The question is this. Which of 14 crystals of space group C2 has a Young's modulus of 145.3 GPa, within 6.0 GPa? The Young's modulus is calculated for one candidate at a time, with SevenNet-0 in SevenNet. Each candidate's volume per atom is available from earlier calculations. These values appear in the table that follows.

```
candidate      volume per atom (Å³)
In2Ag2SeS3                   26.234
Co4RuMo3                     13.106
NaLiAl2Si4O12                10.267
HfSi2SnO8                    21.343
ZrHf5C2                      18.908
Si2SnCO8                     12.812
In4N3F3                      14.479
HfCdSi2O7                    12.558
AlGa2Ag3Se6                  25.651
ZrSi3Ge2N8                   11.300
HfSi4Ge2SnO16                17.138
Al3GaIn6P10                  23.954
Mg10GeBi                     22.898
Si3SnO8                      16.543
```

The choice is guided by a trend. For crystals of space group C2, those with a larger volume per atom mostly show a lower Young's modulus. A first calculation, for HfSi4Ge2SnO16, gives a Young's modulus of 43.0 GPa. The value is too low. A smaller volume per atom is called for, so NaLiAl2Si4O12 comes next (10.267 Å³). The result is 180.8 GPa. Drawing a straight line through the last two points, we expect the target at a volume per atom of roughly 12.037 Å³. We take HfCdSi2O7 (12.558 Å³), the nearest remaining. The result is 147.9 GPa. The search is complete after three runs. This is the crystal sought.